The goal is a mean nearest-neighbour distance of 2.2984 Å for Ti2AlC (P6_3/mmc), within 0.0010 Å. We vary the biaxial strain in the (0001) plane and calculate with PBEsol in the unnamed code. Calculations are available only at -1.5, -0.75, 0, +0.75 and +1.5 %.

The first run, at 0 %, gives 2.2850 Å.

The value so far is too low. Since stretching a crystal usually moves its atoms apart, the next run uses +1.5 %. It gives 2.2987 Å.

It matches the target of 2.2984 Å within the tolerance. No further runs are needed.